Search over share of Pt replaced by Pd for a chosen density in PtSi (Pnma)

The density of PtSi (Pnma) is to be brought to 7.5 g/cm³ (tolerance 0.2 g/cm³) by varying the share of Pt replaced by Pd. Each run uses MACE-MPA-0 in MACE. Only the following settings are open for runs: 0, 25, 50, 75 and 100 %.

Run 1, at 75 %, gives 8.8 g/cm³. With the value too high and only one run so far, the next run is at 100 %. It gives 7.6 g/cm³. That meets the target 7.5 g/cm³ within tolerance. Search stopped after two runs.